Finding the biaxial strain in the (0001) plane that gives AlIn3As4 (R3m) a set mean nearest-neighbour distance

We look for the biaxial strain in the (0001) plane that brings the mean nearest-neighbour distance of AlIn3As4 (R3m) to 2.6089 Å, to within 0.0020 Å, with PBE calculations run in VASP 6.6.1. Only -1.5, -0.75, 0, +0.75 and +1.5 % are available as settings for the runs.

We start at 0 % and obtain 2.5989 Å.

The current result is too low. Because stretching a crystal usually moves its atoms apart, the step goes to +0.75 %. It gives 2.6080 Å. The result is close enough to 2.6089 Å, and the search ends here.